Calculations with SevenNet-0 in SevenNet were used to establish at which share of Hg replaced by Zn the lattice parameter c of Cd3Hg2Te4Se (I-4m2) comes to 32.222 Å, with a tolerance of 0.040 Å. Runs can be carried out at 0, 25, 50, 75 and 100 % and at no other settings.

The first run, at 50 %, gave 32.394 Å. Being above the target, this value calls for a second run to show which way to go. At 100 %, 32.050 Å was obtained. A linear estimate from the last two results places the target near 75 %. The closest available setting is 75 %, which gave 32.215 Å. With this result inside the tolerance, the search was concluded after three runs.